We determine the thickness of a film with (101) faces at which the mean nearest-neighbour distance of Zr2Ni (I4/mcm) reaches 2.60 Å within 0.01 Å, using PET-OMAD-S calculations in UPET. Calculations are available only at the following settings: 4.1, 6.1, 8.2 and 10.2 Å.

Starting at 8.2 Å, the calculation returns 2.58 Å. The result is below the target. A single run does not indicate the direction, so 6.1 Å is tested next, giving 2.57 Å.

The change was in the wrong direction. Reversing to 10.2 Å gives 2.60 Å. This lies within the tolerance, and the search ends.